Search over strain along [11-20] under uniaxial stress for Se (P3_221), target minimum direct gap 0.417 eV within 0.005 eV, using PBE+D3(BJ) in Quantum ESPRESSO. Runs are possible only at -1.6, -0.8, 0, +0.8 and +1.6 %.

Run 1, at 0 %, gives 0.449 eV.

The result is too high. To find the direction, a run at +0.8 % follows: 0.475 eV.

A straight line through the last two runs reaches the target near -0.98 %. The nearest available setting is -0.8 %, which gives 0.419 eV.

That meets the target of 0.417 eV within tolerance after three runs. Search complete.